The question addressed is which biaxial strain in the (001) plane brings the volume per atom of H3SeC4 (P2_1/c) to 12.709 Å³, within 0.010 Å³. Answers are obtained from HSE06+D3 calculations carried out in VASP 6.6.1. Calculations are available only at the following settings: -1, 0, +1 and +2 %.

Starting at 0 %, one obtains 12.678 Å³. The result up to this point is too low. Given that stretching a crystal usually gives it more volume, the setting +2 % is examined next. It gives 12.914 Å³. Between 0 % and +2 % the target must be crossed. The next calculation is accordingly placed at +1 % and gives 12.750 Å³. The adjacent settings 0 % and +1 % enclose the target of 12.709 Å³ between their results, and no further setting lies between them. Neither result is within the tolerance. The closest result is that of 0 %, 12.678 Å³, and a straight line between the two reaches the target near +0.4 %.